Finding a crystal with a wanted band gap among crystals that contain sulfur

We want to find, among 11 crystals that contain sulfur, one with a band gap of 1.95 eV give or take 0.02 eV. Each candidate is calculated in turn using GPAW with PBE0@PBE. The structures used here were relaxed beforehand with PBE+D3(BJ). The following table gives the mean atomic mass of each candidate, known before the search starts.

| candidate | mean atomic mass (u) |
|---|---|
| InS (P-6m2) | 73 |
| Sn2SeS3 (Pmc2_1) | 69 |
| GaInS2 (P6_3mc) | 62 |
| Zr2Hf2SnS10 (P-3m1) | 65 |
| Ga3In9TeSe6S5 (P31m) | 84 |
| Al3Se2S (Cm) | 45 |
| WMoS4 (Cm) | 68 |
| Ga4Se3S (P3m1) | 68 |
| Mo2SeS3 (Pm) | 61 |
| Sb2S3 (Pnma) | 68 |
| Mo2TeSe2S (P3m1) | 85 |

Earlier results for crystals that contain sulfur show that those with a higher mean atomic mass mostly have a smaller band gap. This guides which candidate to try next. For InS, the first candidate, we get 2.17 eV. That is too high, so we move to a crystal with a higher mean atomic mass: Ga3In9TeSe6S5, at 84 u. It gives 1.95 eV. This crystal meets the target within the tolerance. The search took two runs in total.